Which of 10 films that contain niobium has a density of states near the Fermi level of 1.353 states/eV per atom, within 0.040 states/eV per atom? We calculate the density of states near the Fermi level with PBE in VASP, one candidate at a time.

Earlier calculations provide the mean nearest-neighbour distance of all candidates, listed here.

```
candidate,crystal structure,film,mean nearest-neighbour distance (Å)
Ta2NbMo3(100),–,"10 Å, Nb at the surface",2.6989
Nb3Fe2(110),–,"12 Å, Fe at the surface",2.5896
NbSiC2(11-20),R3m,9.6 Å,1.9164
NbW(010),Cmme,4.6 Å,2.6790
TaNbN(100),P4/nmm,6.3 Å,2.1165
Hf5NbC6(010),C2/m,9.8 Å,2.1874
Nb2MnSi6(001),C222,19.6 Å,2.5084
Nb2Ni3Ir3(111),–,"9 Å, Ni at the surface",2.5409
TiNbAl6(010),C2/m,7.7 Å,2.6975
Nb2W2MoSi(010),–,"9 Å, Si at the surface",2.6829
```

Earlier results for films that contain niobium show that those with a larger mean nearest-neighbour distance mostly have a higher density of states near the Fermi level, and we use this to guide the choice. First, Hf5NbC6(010) is calculated, with a result of 0.334 states/eV per atom. The result is too low. Going to a larger mean nearest-neighbour distance leads us to Ta2NbMo3(100) (mean nearest-neighbour distance 2.6989 Å), with a result of 1.332 states/eV per atom. This matches the target of 1.353 states/eV per atom within the tolerance, so this crystal is the one we were looking for, found after two runs.